## LiZnP (half-Heusler): finding the right share of P replaced by As for a target Young's modulus

We want the Young's modulus of LiZnP (half-Heusler) at 131.3 GPa, within 1.0 GPa, and need the share of P replaced by As that gets us there. Method: PBEsol, program: VASP 6.6.1. The available settings are limited to 0, 25, 50, 75 and 100 %, and the answer must be sought among these.

We started at 50 % and got 117.7 GPa. That is too low, and one run doesn't show which way to go, so we tried 25 % next. It gives 124.8 GPa.

A straight line through the last two runs hits the target at about 2 %. The nearest available setting is 0 %, which gives 131.1 GPa. That is within the tolerance, so the search stops here after three runs.